Which of 9 crystals of the CsCl type has a lattice parameter a of 4.23 Å, within 0.05 Å? The lattice parameter a is calculated with PBE+D4 in the unnamed plane-wave code, one candidate at a time. The table gives the known mean atomic mass of every candidate.

| candidate | mean atomic mass (u) |
|---|---|
| PbTe | 167.40 |
| LiH | 3.97 |
| TlCl | 119.91 |
| TiCo | 53.40 |
| FeAl | 41.41 |
| LiCl | 21.20 |
| RhAl | 64.95 |
| TlBr | 142.14 |
| TlI | 165.64 |

Guide for the choice: in earlier results for crystals of the CsCl type, the lattice parameter a was mostly larger where the mean atomic mass was higher.

The calculation for TlCl, the first candidate, yields 3.95 Å. Below the target. Next is TlBr, whose mean atomic mass is higher at 142.14 u, with a result of 4.13 Å. Linear estimate: mean atomic mass ≈ 154.49 u. Closest remaining candidate: TlI, at 165.64 u. Result: 4.25 Å. TlI meets the target with 4.25 Å, after three runs.